## A target maximum zone-centre phonon frequency without LO shift among crystals of three elements

Calculations with PET-OMAD-S in UPET 0.3.1 search 12 crystals of three elements for a maximum zone-centre phonon frequency without LO shift of 381.07 cm⁻¹, within 20.00 cm⁻¹. One candidate is calculated at a time.

The table lists the candidates with their mean nearest-neighbour distance. The values come from earlier calculations.

| candidate | structure | mean nearest-neighbour distance (Å) |
|---|---|---|
| Hf3Nb2N5 | C2/m | 2.1947 |
| SrWS4 | I4_1/a | 2.3349 |
| Al2CuAg | R3m | 2.6216 |
| LuAlSn | Imma | 2.8891 |
| Hf3Nb2Al3 | P6_3/mcm | 2.7638 |
| Hf3Ti5N8 | Pmmm | 2.1362 |
| TiPtSi2 | Pm | 2.4923 |
| Cu2AgIr | P3m1 | 2.5736 |
| TaGaO4 | I4_1/amd | 1.8435 |
| LiZnSb | P4/nmm | 2.7560 |
| W2SiC | P-6m2 | 2.2858 |
| YSc2N3 | Immm | 2.2539 |

The search was guided by earlier results for crystals of three elements. In these, the maximum zone-centre phonon frequency without LO shift is mostly lower where the mean nearest-neighbour distance is larger.

First, Cu2AgIr is tried. It gives a maximum zone-centre phonon frequency without LO shift of 244.62 cm⁻¹. This lies below the target. A smaller mean nearest-neighbour distance is needed. W2SiC has 2.2858 Å and gives 670.48 cm⁻¹. A straight line through the two latest results points to a mean nearest-neighbour distance near 2.4814 Å. TiPtSi2 has a mean nearest-neighbour distance of 2.4923 Å, the closest among those left. The result is 398.22 cm⁻¹. This crystal is therefore the one sought.